The target is a lattice thermal conductivity at 300 K of 8.65 W/(m K), within 2.00 W/(m K). There are 16 crystals of three elements to choose from. Each is calculated in turn with PBEsol in VASP 6.6.1. Earlier calculations give the transverse speed of sound of each candidate. The table lists these values.

```
candidate     structure  transverse speed of sound (km/s)
B2PN               P3m1                              7.74
Al2PN            Pmn2_1                              4.25
Al2InAs3          I-4m2                              2.78
ZnHgS2           P6_3mc                              1.90
ScPdSb     half-Heusler                              2.65
RbLuS2             R-3m                              2.41
Al2InP3           I-4m2                              3.50
GaAgTe2           I-42d                              1.73
Al3As2P            P3m1                              3.55
LiNbS2         P6_3/mmc                              3.77
SrSb2O6           P-31m                              2.97
ScAlP2             P3m1                              2.47
Zn2HgTe3          I-4m2                              1.74
Be4Te3S           P-43m                              3.10
B4P3N             P-43m                              7.71
GaIn2P3            P3m1                              2.82
```

Among crystals of three elements, a higher transverse speed of sound mostly goes with a higher lattice thermal conductivity at 300 K. This follows from earlier results and guides the search. First, Al2InAs3 is calculated. The result is 18.56 W/(m K). The value exceeds the target. RbLuS2, whose transverse speed of sound is lower at 2.41 km/s, is calculated next. It gives 4.61 W/(m K). A straight line through the last two points suggests a transverse speed of sound of about 2.52 km/s. The candidate left that comes nearest is ScAlP2, with 2.47 km/s. It gives 8.04 W/(m K). This is the crystal we were looking for. No more candidates are needed.